Which of 12 films that contain sulfur has an ionisation energy of 5.407 eV, within 0.070 eV? To find out, I calculated the ionisation energy for one candidate at a time. I used PBEsol in VASP.

Earlier calculations provide the band gap of all candidates. These values are listed below.

| candidate | crystal structure | film | band gap (eV) |
|---|---|---|---|
| AgPS3(010) | C2/m | 6.7 Å | 1.8 |
| Hg5Ge3Sn2S5(11-20) | – | 9 Å, Sn at the surface | 0.6 |
| Al5GaSeC3S2(10-10) | – | 10 Å, Ga at the surface | 1.4 |
| In2SeS(100) | Pmn2_1 | 6.0 Å | 0.7 |
| GaBSO2(010) | Ima2 | 13.5 Å | 1.2 |
| KCSN(010) | Pbcm | 13.1 Å | 4.1 |
| Zn3W3S4O8(001) | – | 7 Å, S at the surface | 1.9 |
| Al2CS(11-20) | R3m | 3.4 Å | 1.8 |
| CdHgS2(100) | Pna2_1 | 10.8 Å | 0.9 |
| MgZn2S3(100) | I-4m2 | 7.7 Å | 2.7 |
| KLiZnS2(100) | I-4m2 | 5.9 Å | 1.4 |
| ZnGa2S4(101) | – | 9 Å, S at the surface | 2.1 |

Earlier results for films that contain sulfur show a trend. Those with a larger band gap mostly have a higher ionisation energy. We use this to guide the choice.

1. For the first run, I chose CdHgS2(100). Its calculated ionisation energy is 5.704 eV.
2. This result is too high. So the next candidate should have a smaller band gap. I chose Hg5Ge3Sn2S5(11-20), with a band gap of 0.6 eV. It gives 4.585 eV.
3. A straight line through the last two results puts the target at a band gap of about 0.8 eV. Of the remaining candidates, In2SeS(100) comes nearest, with 0.7 eV. It gives 5.419 eV.

The result lies within the tolerance. This crystal is the answer, found after three runs.